Search over pressure for a prescribed density of AlNi (CsCl type)

Using VASP 6.6.1 with PBEsol, we determined which pressure brings the density of AlNi (CsCl type) to 6.204 g/cm³, allowing a deviation of 0.010 g/cm³. Runs are available at 0, 2, 4 and 8 GPa and at no other settings.

A calculation at 0 GPa gives a value of 6.065 g/cm³.

Given that pressure raises the density, and that the value found so far is too low, the search continues at 2 GPa. The result there is 6.133 g/cm³.

A linear estimate based on the last two points places the target near 4.1 GPa. We therefore ran at 4 GPa, the closest setting available, and obtained 6.200 g/cm³.

This lies within the tolerance, and the search ends here.

The following table gives every run mentioned above, in the sequence in which the runs were carried out.

```
pressure (GPa)	density (g/cm³)
0	6.065
2	6.133
4	6.200
```